Target: an electron affinity of 4.885 eV for InN (zinc blende), give or take 0.030 eV. The setting to find is the thickness of a film with (110) faces. Calculations are done with PBE in VASP 6.6.1. The available settings are 3.6, 7.1, 10.7 and 14.3 Å. There are no runs at any other setting.

We start at 10.7 Å. That gives 4.795 eV. That is too low, and one run does not tell us which way to go. So a second run at 3.6 Å: it gives 4.303 eV.

That took us further off. On the other side, at 14.3 Å, the result is 4.878 eV. That is close enough to 4.885 eV, within the tolerance, so the search ends after three runs.